This entry seeks the strain along [100] under uniaxial stress at which Si5C3 (Pm) has a volume per atom of 12.501 Å³. A deviation of 0.010 Å³ is accepted. The runs use PBEsol in GPAW 26.7.0. Only the settings -1, 0, +1 and +2 % are available for runs.

The search starts at 0 %. The value there is 12.575 Å³. It is known that stretching a crystal usually gives it more volume. The value reached so far is too high. The next run therefore uses -1 %. Its result is 12.503 Å³. The tolerance is met. The search is complete after two runs.